**Adjustment of biaxial strain in its plane to obtain a prescribed mean nearest-neighbour distance for Pb2SeS (single layer)**

This section describes a search for the biaxial strain in its plane that brings the mean nearest-neighbour distance of Pb2SeS (single layer) to 2.7171 Å, with a tolerance of 0.0010 Å. All runs use PET-MAD-S 1.6 in UPET 0.3.1. Runs are possible at the following settings only: 0, +0.5, +1 and +2 %.

The first run is made at +2 % and gives 2.7026 Å. Because the first run was placed at the end of the available range and its value was too low, the search is restricted to the settings on one side. The next run uses +1 %, and 2.7118 Å is obtained. From a linear estimate based on the last two results, the target is expected near +0.42 %. The closest setting that can be used is +0.5 %, where 2.7168 Å is obtained. The target is thereby met within the tolerance, so no further runs are made.

The runs are summarized in the following table in chronological order.

| strain (%) | mean nearest-neighbour distance (Å) |
|---|---|
| 2 | 2.7026 |
| 1 | 2.7118 |
| 0.5 | 2.7168 |